**Search over strain along [001] under uniaxial stress for a given mean nearest-neighbour distance of Zr3HfO8 (P-4m2)**

Using Quantum ESPRESSO with PBE, a series of runs is made to locate the strain along [001] under uniaxial stress at which the mean nearest-neighbour distance of Zr3HfO8 (P-4m2) matches 2.076 Å to within 0.001 Å. Only the settings 0, +1.2, +2.4 and +3.6 % are available for these runs.

Starting at +1.2 % yields 2.072 Å. This is below the target, and a single run does not show which way to move, so a second run is made at +2.4 %. It gives 2.067 Å. Fitting a straight line to the last two results puts the target at roughly +0.2 %. The closest setting that can be used is 0 %, and it gives 2.076 Å. The target is reached to within tolerance, and the search ends.